Among 9 films that contain aluminium, we are looking for one whose band gap is 1.86 eV, to within 0.08 eV. Each candidate is calculated in turn with PBEsol in VASP 6.6.1.

From earlier calculations, we already know the mean nearest-neighbour distance of each candidate. The table below lists these values.

```
candidate          crystal structure                     film  mean nearest-neighbour distance (Å)
Al2Ga2P2NCl3(100)                  –   10 Å, N at the surface                               2.0636
AlGaS3(010)                       Cc                    9.6 Å                               2.2291
Al3Ni2(0001)                   P-3m1                   14.6 Å                               2.4146
AlIn2As2P(010)                  Imm2                   18.7 Å                               2.4823
AlP(11-20)                  wurtzite                   15.4 Å                               2.3445
Al2Ni3Sn(110)                      –  12 Å, Sn at the surface                               2.4642
Zr3AlSi2(110)                      –  10 Å, Al at the surface                               2.7017
Sr5Al12Ga8(100)                    –  11 Å, Ga at the surface                               2.7735
MgAlInO4(11-20)                  R3m                    6.6 Å                               1.9072
```

We can use what earlier results tell us about films that contain aluminium. In these, the ones with a larger mean nearest-neighbour distance mostly have a smaller band gap, and this steers the search.

Our first calculation is for Al2Ni3Sn(110), with a result of 0.00 eV. We are too low, which points to a crystal with a smaller mean nearest-neighbour distance. With 1.9072 Å, MgAlInO4(11-20) fits, and it gives 1.91 eV. So this crystal is the one we were searching for, and we can stop here.